### A target bulk modulus and where to find it among crystals of space group Pc

Which of these 11 crystals of space group Pc has a bulk modulus of 121 GPa, within 8 GPa? The bulk modulus is calculated for one candidate at a time with PET-OMAD-S in UPET.

Here is the volume per atom of each candidate, from earlier calculations.

```
candidate       volume per atom (Å³)
TaNbN2                        10.671
Al3Ga3Sb2As2P2                23.779
SrCaZnWO6                     12.006
Zn2Cd4Se3S3                   24.439
TaNbP2                        15.507
Os2P2NCl                      13.740
MgCdSeS                       25.265
PdPtSiGe                      15.353
VMo3C2                        11.809
TaNbBi2                       22.414
Al3Ga3Sb2As4                  24.758
```

Earlier results for crystals of space group Pc show that those with a larger volume per atom mostly have a lower bulk modulus. We use this to choose the next candidate.

First up is MgCdSeS, with a bulk modulus of 53 GPa.

That is below the target. A crystal with a smaller volume per atom should help, so TaNbBi2 (22.414 Å³) is next, giving 118 GPa.

This crystal meets the target, and we stop.